For CaRhO3 (Cmcm), we look for the share of O replaced by N that brings the lattice parameter b to 9.8144 Å, within 0.0007 Å. Each setting is calculated with r2SCAN, using VASP. Possible runs are restricted to the settings 0, 5.56, 8.33 and 16.67 %.

We start at 5.56 % and obtain 9.8193 Å. The result lies above the target. To find the direction, a second point is calculated at 0 %. It gives 9.8149 Å. This is within the tolerance, so the search stops here.